Question: at which pressure does the lattice parameter a of Sr2Tl2PN (Pmmm) reach 4.559 Å, within 0.001 Å? Answered by calculations with PET-OMat-S in UPET. Given: calculations can be carried out at 0, 0.5, 1 and 2 GPa and at no intermediate or further setting.

At 0 GPa, the first run gives 4.588 Å.
Result so far: too high. Known relation: pressure usually shortens the lattice parameters. Next setting accordingly: 0.5 GPa. Value: 4.582 Å.
By a straight line through the last two points, the target lies at about 2.42 GPa. Next run at 2 GPa, the nearest possible setting, gives 4.559 Å.
This is within the tolerance, and the search ends.